To find a crystal among 14 crystals of space group P3m1 whose minimum optical phonon frequency equals 144.06 cm⁻¹ within 4.00 cm⁻¹, we calculated the minimum optical phonon frequency candidate by candidate using PBEsol in VASP.

Values of the bulk modulus for all candidates are available from earlier calculations and are listed below.

| candidate | bulk modulus (GPa) |
|---|---|
| AlCoCu | 149 |
| Al4As3P | 76 |
| Al3Sb2P | 61 |
| Ga4SbAs3 | 63 |
| Zr2NbCN2 | 278 |
| Zn2AsI | 31 |
| Cd4TeSeS2 | 52 |
| AlIn2Sb3 | 46 |
| Al4PN3 | 151 |
| Mg4TiSiO8 | 116 |
| Zn2Hg2TeS3 | 58 |
| AlGa3P2N2 | 115 |
| InCuAg2 | 100 |
| Al2BiAs | 54 |

Since earlier results for crystals of space group P3m1 show that a higher minimum optical phonon frequency is mostly found where the bulk modulus is higher, the search was directed accordingly.

The initial calculation, for AlCoCu, gives 112.31 cm⁻¹. As the value lies below the target, the search continued with Al4PN3, which has a higher bulk modulus of 151 GPa and gives 97.92 cm⁻¹. Contrary to the rule of thumb, the result for Al4PN3 moved away from the target, indicating that the bulk modulus is not the sole factor, and the search continued with the remaining candidates. As the value lies below the target, the search continued with Zr2NbCN2, which has a higher bulk modulus of 278 GPa and gives 142.91 cm⁻¹. Its value matches the target of 144.06 cm⁻¹ within the tolerance, so this is the crystal that was sought.